Matching a prescribed effective electron mass within a set of crystals that contain indium

Which of 9 crystals that contain indium has an effective electron mass of 0.17 mₑ, within 0.02 mₑ, is settled here by calculating the candidates one after another with r2SCAN in VASP.

For each candidate, the minimum direct gap is already known from earlier calculations and is given in the following table.

```
candidate          minimum direct gap (eV)
In4Te5S (Cm)                         0.970
AlGaInN3 (I4mm)                      1.984
Rb2NaInF6 (Fm-3m)                    6.436
ZnInPTe (R3m)                        0.900
InP (zinc blende)                    1.038
In2O3 (Pbca)                         1.711
YIn2N3 (C2/c)                        1.482
Mg2In2CdSiO8 (Cm)                    1.999
Zn2Al3InO8 (R-3m)                    3.615
```

The choice of the next candidate draws on earlier results for crystals that contain indium: there, a larger minimum direct gap mostly accompanies a larger effective electron mass.

The first candidate is InP, with an effective electron mass of 0.07 mₑ. The result is too low, so the next candidate should have a larger minimum direct gap: Mg2In2CdSiO8, at 1.999 eV, which gives 0.30 mₑ. According to a linear estimate from the last two results, the target lies at a minimum direct gap of about 1.456 eV. Among those left, YIn2N3 is nearest (1.482 eV) and gives 0.16 mₑ. With this result inside the tolerance, the search among crystals ends after three runs.